Which of 12 crystals of space group Fm-3m that contain molybdenum has a transverse speed of sound of 3.1 km/s, within 0.1 km/s? We calculate the transverse speed of sound one candidate at a time with PET-OMat-S in UPET. Earlier calculations give the mean nearest-neighbour distance for every candidate, as the following table shows.

| candidate | mean nearest-neighbour distance (Å) |
|---|---|
| Mo3Te | 2.80 |
| NiMoPb2O6 | 2.12 |
| Ca2NiMoO6 | 2.09 |
| VMo3 | 2.70 |
| Zn6Mo | 2.73 |
| AlMo3 | 2.72 |
| Ba2TiMoO6 | 2.18 |
| NbMo3 | 2.77 |
| Ti3Mo | 2.77 |
| Au7Mo | 2.94 |
| WMoO6 | 1.91 |
| TiMo3 | 2.73 |

For crystals of space group Fm-3m that contain molybdenum, earlier results link a larger mean nearest-neighbour distance to a lower transverse speed of sound in most cases, and we pick candidates accordingly. First comes Ba2TiMoO6, with a result of 3.8 km/s. This is too high, so we move to a crystal with a larger mean nearest-neighbour distance: VMo3, with 2.70 Å. It gives 3.2 km/s. So this crystal is the one we look for, found after two runs.